# Adjusting the biaxial strain in the (001) plane to reach a target density in ZnHg3Te4 (P-4m2)

A value of the biaxial strain in the (001) plane is looked for at which the density of ZnHg3Te4 (P-4m2) lies within 0.01 g/cm³ of 7.77 g/cm³. The calculations are done in GPAW 26.7.0 with LDA. Calculations can be run only at the following settings: -1.2, 0, +1.2 and +2.4 %.

The search is started at -1.2 %, where 7.83 g/cm³ is obtained. So far the result is too high. It is known that stretching a crystal usually lowers its density. Accordingly, +1.2 % is tried next, and 7.71 g/cm³ is obtained. If a straight line is drawn through the last two results, the target is reached at about 0.0 %. The run is made at the nearest available setting, 0 %, and gives 7.77 g/cm³. This is within the tolerance, so the search is complete.